**Bulk modulus across crystals of space group P4/mmm that contain palladium: a screening study**

The question is which of 12 crystals of space group P4/mmm that contain palladium has a bulk modulus of 193.98 GPa, within 4.00 GPa. The bulk modulus is calculated for one candidate at a time with PET-OMat-S in UPET.

The table below lists the formation energy for each candidate, taken from earlier calculations.

```
candidate,formation energy (eV/atom)
Fe4Ni2PdPt,-0.11
Mn4Co3Pd,-0.07
Ti6PdPt,-0.39
MnFe2Pd3,-0.09
CoNi6Pd,0.01
SrLaPd4Ge4,-0.78
Fe2CoPd5,-0.07
Fe5Co3Pd2,-0.04
FePd3,-0.10
Y2CdPdSn4,-0.56
InAu2Pd,-0.29
FePd,-0.06
```

The choice draws on earlier results for crystals of space group P4/mmm that contain palladium: those with a higher formation energy mostly show a higher bulk modulus. For Ti6PdPt, the first candidate, the bulk modulus comes out as 126.21 GPa. Too low. Next comes CoNi6Pd, whose formation energy is higher, at 0.01 eV/atom, and its result is 194.63 GPa. Its value matches the target of 193.98 GPa within the tolerance, so the search ends here.